Target density among crystals of three elements

The search covers 13 crystals of three elements and looks for a density of 6.527 g/cm³ within 0.300 g/cm³. Each candidate is calculated in turn with r2SCAN in VASP.

Candidates and their known mean atomic mass:

| candidate | mean atomic mass (u) |
|---|---|
| Sc5GaN6 (Amm2) | 31.55 |
| ZrGeO3 (Amm2) | 42.37 |
| KNbS3 (R3m) | 45.64 |
| AgInTe2 (R-3m) | 119.47 |
| AlB3P4 (Cm) | 22.91 |
| LaVO3 (R-3c) | 47.57 |
| MnNi6Sn (P4/mmm) | 65.73 |
| NaTi2O4 (Imm2) | 26.10 |
| InAgBi (Imm2) | 143.89 |
| Cu2AuSn (Heusler) | 110.69 |
| Cd2SiO4 (I4/mmm) | 45.27 |
| KAlGe (P4/nmm) | 46.24 |
| Zr2VN3 (I4/mmm) | 45.90 |

The choice is guided by earlier results for crystals of three elements: a higher mean atomic mass there mostly comes with a higher density. Starting with MnNi6Sn, the result is 9.169 g/cm³. Too high. A candidate with a lower mean atomic mass is next, Sc5GaN6 (31.55 u), which gives 4.001 g/cm³. Linear estimate: mean atomic mass of about 48.26 u. Nearest remaining candidate: LaVO3 (47.57 u), giving 6.581 g/cm³. LaVO3 meets the target with 6.581 g/cm³.